### Screening crystals of space group P3m1 for a chosen minimum optical phonon frequency

This section records a search among 12 crystals of space group P3m1 for one with a minimum optical phonon frequency of 18 cm⁻¹, within 2 cm⁻¹. Each candidate was calculated in turn with PET-OMat-S in UPET.

For each candidate, the bulk modulus is already known from earlier calculations. I collect these values in the following table.

| candidate | bulk modulus (GPa) |
|---|---|
| Y4AlGa3N8 | 123.41 |
| Zn3HgSeS3 | 58.37 |
| Al2In4Sb3P3 | 49.48 |
| Mg5HgTe4Se2 | 36.72 |
| Mg6TeS5 | 49.60 |
| Al2GaSbAs2 | 55.63 |
| TiCrN | 193.23 |
| InNiAgPd | 102.81 |
| TiTa2NbCo8 | 200.07 |
| Zn2SeS | 61.95 |
| HfNb3Mo2C3 | 209.69 |
| In4Au3Sn2 | 43.06 |

I relied on a trend seen in earlier results for crystals of space group P3m1: where the bulk modulus is higher, the minimum optical phonon frequency is mostly higher as well. The first candidate is TiTa2NbCo8, and its minimum optical phonon frequency comes out as 47 cm⁻¹. The result lies above the target, so the next candidate was TiCrN, with a lower bulk modulus of 193.23 GPa. Its result is 193 cm⁻¹. Against the rule of thumb, TiCrN took the result further from the target. The bulk modulus alone does not decide the outcome, and the search goes on. Since the result is too high, the next candidate has a lower bulk modulus. I chose Mg5HgTe4Se2 (36.72 GPa), which gives 18 cm⁻¹. This crystal is the one I was looking for.